### Searching crystals that contain selenium for a chosen minimum direct gap

We want to find, among 12 crystals that contain selenium, a crystal whose minimum direct gap is 6.36 eV, allowing 0.10 eV. The minimum direct gap is calculated for one candidate after another with TASK in GPAW. The crystal structures were relaxed beforehand with PBEsol. The mean atomic mass is already known for each candidate, as listed below.

| candidate | mean atomic mass (u) |
|---|---|
| Cd4TeSe2S (P3m1) | 95.9 |
| ZrHf2TiSe8 (I-42m) | 94.0 |
| Cd4TeSe3 (P-43m) | 101.8 |
| Cd6TeSe3S2 (P31m) | 91.9 |
| RuSe2 (Pnnm) | 86.3 |
| Mg4TeSe3 (P-43m) | 57.7 |
| VCu3Se4 (P-43m) | 69.7 |
| ZrHfSe4 (P-4m2) | 97.6 |
| Mg2Cd2TeSe3 (P3m1) | 79.7 |
| Pb2SeS (P3m1) | 131.4 |
| ZnSe (zinc blende) | 72.2 |
| BeSe (zinc blende) | 44.0 |

Earlier results for crystals that contain selenium show that those with a higher mean atomic mass mostly have a smaller minimum direct gap, and this guides the choice. First we calculate ZrHf2TiSe8 and obtain 0.93 eV. The result falls short of the target. Next comes Mg4TeSe3, with a lower mean atomic mass of 57.7 u, and it gives 4.09 eV. We are below the target, so we move to a lower mean atomic mass and take BeSe (44.0 u). The result is 6.41 eV. This crystal satisfies the requirement, and we can stop after three runs.